At which thickness of a film with (0001) faces does the surface energy of WSi2 (P6_222) come to 2.266 J/m², within 0.007 J/m²? Calculations with PBEsol, run in GPAW, are used to find out. Runs can be carried out at 4.4, 6.6, 8.8 and 11 Å, and nowhere in between.

At 11 Å, the first calculation gives 2.192 J/m².

A value below the target from the first run, taken at an end of the range, leaves only one direction open. Next in that direction is 8.8 Å, with a result of 2.214 J/m².

This moved towards the target but fell short. A run further on, at 4.4 Å, gives 2.340 J/m².

With the target between the values found at 4.4 Å and 8.8 Å, the next run is made at 6.6 Å, giving 2.263 J/m².

That is close enough to the target of 2.266 J/m², and the search stops after four runs.